## Finding the pressure that gives Ru (hcp) a chosen lattice parameter c

We want to find the pressure at which Ru (hcp) has a lattice parameter c of 4.219 Å, give or take 0.002 Å. To do so, we run calculations with PBEsol in VASP. It helps to keep in mind that the calculations cover just 0, 3, 6 and 9 GPa, and nothing beyond these settings.

A first calculation at 0 GPa yields 4.250 Å.

The value so far is too high. Since pressure usually shortens the lattice parameters, the next setting to try is 3 GPa, on the side this points to. It gives 4.240 Å.

The last two points, joined by a straight line, suggest about 9.3 GPa. So the next run is at 9 GPa, the nearest setting, with a result of 4.219 Å.

That result lies within the tolerance, and the search ends here, after three runs.